Finding a crystal with a given density among crystals that contain oxygen

The task is to find, among 8 crystals that contain oxygen, a crystal whose density is 4.7 g/cm³ within 0.1 g/cm³. We use PBEsol in VASP and calculate one candidate after the other.

For every candidate, the mean atomic mass is known in advance. Here are the values:

| candidate | structure | mean atomic mass (u) |
|---|---|---|
| Mg2TiSiO6 | Cm | 22.06 |
| Hf3SnO8 | P2 | 65.18 |
| VO2 | fluorite | 27.65 |
| GaFeP2O6 | R3m | 28.35 |
| EuZrCl2O2 | P4mm | 57.68 |
| Cu2SiSnO6 | R3 | 36.99 |
| Sc3InO6 | Cm | 34.57 |
| MgZn4O5 | R-3m | 36.58 |

To choose the next candidate, we use a trend seen in earlier results for crystals that contain oxygen: those with a higher mean atomic mass mostly have a higher density.

Starting with Mg2TiSiO6, we get a density of 3.4 g/cm³.

Since we are below the target, we move to a higher mean atomic mass and try MgZn4O5, with a mean atomic mass of 36.58 u. This gives 6.3 g/cm³.

A linear estimate gives a mean atomic mass of about 28.57 u for the target. The nearest remaining candidate is GaFeP2O6 (28.35 u), which gives 3.7 g/cm³.

Drawing a straight line through the last two points, we expect the target at a mean atomic mass of about 31.52 u. We pick Sc3InO6, whose mean atomic mass of 34.57 u is nearest, and get 4.7 g/cm³.

That is close enough to the target of 4.7 g/cm³, so the search ends with this crystal after four runs.